It is asked which of 14 crystals that contain silicon has a minimum direct gap of 4.0 eV, within 0.2 eV. The minimum direct gap is calculated with WC in SIESTA for one candidate at a time. The table below lists the mean nearest-neighbour distance of the candidates, as obtained in earlier calculations.

| candidate | structure | mean nearest-neighbour distance (Å) |
|---|---|---|
| Si9Ge | R3m | 2.37 |
| Ba2TiSiO6 | Fm-3m | 2.06 |
| In4SiO8 | C2/m | 1.98 |
| HfSiC2 | P3m1 | 1.96 |
| SiO2 | Ima2 | 1.63 |
| Li2HgSiSe4 | I-42m | 2.39 |
| SiGe | P-6m2 | 2.39 |
| SiGeO4 | I-4 | 1.67 |
| Mg2SiO4 | spinel | 1.79 |
| SiGe | R-3m | 2.40 |
| SiGeO4 | Cmmm | 1.82 |
| Ti3Si3N8 | Pm | 1.79 |
| Hf2TiSiO8 | Pm | 1.92 |
| Si3N4 | I-43d | 1.75 |

The selection makes use of the observation, from earlier results for crystals that contain silicon, that a larger mean nearest-neighbour distance is mostly accompanied by a smaller minimum direct gap.

The first candidate is Li2HgSiSe4, for which a minimum direct gap of 1.5 eV is obtained. This result is too low, so a crystal with a smaller mean nearest-neighbour distance is taken next: In4SiO8, with a mean nearest-neighbour distance of 1.98 Å. It gives 1.2 eV. Against the expectation from the rule of thumb, the value for In4SiO8 lies further from the target. It follows that the mean nearest-neighbour distance is not all that matters, and further candidates are examined. Since the value falls short of the target, a candidate with a smaller mean nearest-neighbour distance is chosen, namely SiGeO4 (I-4) (1.67 Å). The calculation yields 4.8 eV. A linear estimate from the last two results puts the target at a mean nearest-neighbour distance of about 1.74 Å. The closest remaining candidate is Si3N4 (1.75 Å), for which 4.0 eV is obtained. With this, the crystal that was sought has been found.